**Selecting from crystals that contain oxygen by target minimum direct gap**

Among 8 crystals that contain oxygen, the task is to find a crystal whose minimum direct gap is 5.6 eV to within 0.1 eV. The minimum direct gap is calculated with BLYP, in the unnamed plane-wave code, candidate by candidate. The mean nearest-neighbour distance of each candidate, from earlier calculations, is listed below.

| candidate | structure | mean nearest-neighbour distance (Å) |
|---|---|---|
| ZrHf3O8 | P-42m | 2.075 |
| LaAgO2 | P6_3/mmc | 2.182 |
| Sr2ZrTiO6 | I4/m | 2.141 |
| Ca2ZrTiO6 | I4/m | 2.094 |
| Sr2HfTiO6 | P4/mmm | 2.180 |
| BPO4 | I-4 | 1.490 |
| AlPO4 | I-4 | 1.578 |
| GaPO4 | I-4 | 1.602 |

For crystals that contain oxygen, earlier data link a larger mean nearest-neighbour distance to a smaller minimum direct gap in most cases, and this steers the selection. The search starts with ZrHf3O8, which gives 4.5 eV. The last result is too low, so a crystal with a smaller mean nearest-neighbour distance comes next: GaPO4, at 1.602 Å. It gives 4.7 eV. Too low, so the search moves to a smaller mean nearest-neighbour distance and takes BPO4, with 1.490 Å. The result is 7.3 eV. A linear estimate from the last two results places the target near a mean nearest-neighbour distance of 1.563 Å. The closest remaining candidate is AlPO4, at 1.578 Å, which gives 5.6 eV. That matches the target of 5.6 eV within the tolerance, so this is the crystal looked for, found after four runs.